We search for the strain along [110] under uniaxial stress that brings the density of Mn6ZnAgN2 (P4/mmm) to 8.360 g/cm³. The tolerance is 0.005 g/cm³. All runs use LDA in VASP. The runs are limited to 0, +1, +2 and +3 %.

A run at 0 % comes first. It gives 8.425 g/cm³. So far the result is too high. Since stretching a crystal usually lowers its density, the next run uses +2 %. The result is 8.361 g/cm³. This is within the tolerance of the target, 8.360 g/cm³. The search ends here, after two runs.